### The pressure at which GeSb2Te2Se2 (R-3m) reaches a target lattice parameter a

We want to find the pressure at which the lattice parameter a of GeSb2Te2Se2 (R-3m) reaches 4.1409 Å, within 0.0020 Å. We answer this with calculations using MACE-MPA-0 in MACE 0.3.16. The runs are limited to 0, 0.5, 1 and 2 GPa.

The first run is at 0 GPa. It gives 4.1665 Å.

The value so far is too high. We know that pressure usually shortens the lattice parameters. So the next run used 1 GPa. It gave 4.1419 Å.

That is close enough to the target of 4.1409 Å. The search stops here.